## Screening crystals of four elements for a wanted shear modulus

The question here is which of 10 crystals of four elements has a shear modulus of 37.52 GPa, within 1.00 GPa. We calculate the shear modulus for one candidate at a time with PBE+D3 in CP2K. Earlier calculations give the volume per atom for each candidate:

| candidate | structure | volume per atom (Å³) |
|---|---|---|
| Hg3TeSeS | P3m1 | 30.2 |
| AlInCu2Te4 | I-4 | 28.9 |
| Cd2Hg2SeS3 | P3m1 | 26.6 |
| SiGe2SnO8 | Pmmm | 10.1 |
| Al3SbAsP | P3m1 | 24.3 |
| Al2Ga3Sb3N2 | Imm2 | 20.7 |
| Na2CuAgI4 | P-42m | 36.6 |
| Cs3RbBr2Cl2 | I4/mmm | 47.1 |
| Cs2CaZnBr6 | Fm-3m | 34.0 |
| Zn3Bi2S2Cl8 | C2/m | 24.4 |

In earlier results for crystals of four elements, the crystals with a lower shear modulus were mostly the ones with a larger volume per atom, so we use the volume per atom to guide the search.

Starting with Na2CuAgI4, we get 3.05 GPa. That is too low. The next candidate, Cd2Hg2SeS3, has a smaller volume per atom (26.6 Å³) and gives 13.69 GPa. The result is below the target, so we move to a smaller volume per atom and try Al2Ga3Sb3N2, at 20.7 Å³. It gives 37.47 GPa. The result falls inside the tolerance, so this crystal is the one we were after.